Screening crystals of space group C2/m by their density

Our task is to find a crystal. It should have a density of 6.71 g/cm³, within 0.30 g/cm³. The candidates are 11 crystals of space group C2/m, and we calculate them one by one with PBEsol in the unnamed code. Before starting, look at the mean atomic mass. The table gives it for all candidates.

\begin{tabular}{lr}
\hline
candidate & mean atomic mass (u) \\
\hline
Co4Ru & 67 \\
FeNi7 & 58 \\
MgTiO3 & 24 \\
Sr2MgB2O6 & 29 \\
Si2C & 23 \\
Li4NbCu3O8 & 27 \\
Mg5Cu2O7 & 26 \\
Nb2Mn2O7 & 37 \\
Ga3InN4 & 48 \\
ZrHf4C5 & 87 \\
Sc3Al2N5 & 26 \\
\hline
\end{tabular}

We can use earlier results for crystals of space group C2/m. In these, a higher mean atomic mass usually comes with a higher density. So the mean atomic mass helps us choose.

Let us begin with ZrHf4C5. Its density is 11.66 g/cm³.

The value lies above the target. The next candidate should have a lower mean atomic mass. Ga3InN4 has 48 u, and it gives 7.62 g/cm³.

A linear estimate from the last two results places the target near a mean atomic mass of 39 u. The closest remaining candidate is Nb2Mn2O7, at 37 u, giving 4.46 g/cm³.

After three runs, the search has not found the crystal it was looking for. The search rule and the results so far both point to a mean atomic mass between 37 u and 48 u. We checked the remaining candidates against this range. None of them falls inside it. For comparison, the closest result was 7.62 g/cm³, for Ga3InN4.